Goal of this workflow: an in-plane stress of 2.647 GPa (within 0.500 GPa) for Sr3ZrHfTiO9 (Amm2), reached by adjusting the biaxial strain in the (100) plane. Each run is a PET-OMAD-S calculation in UPET 0.3.1. Only the following settings are available for runs: -1.5, -0.75, +0.75 and +1.5 %.

At -0.75 %, the first calculation comes out at -2.680 GPa.
We know that more stretching needs more tensile stress. With the current value too low, the workflow steps to +0.75 % and obtains 2.357 GPa.
That is close enough to 2.647 GPa, and the search ends after two runs.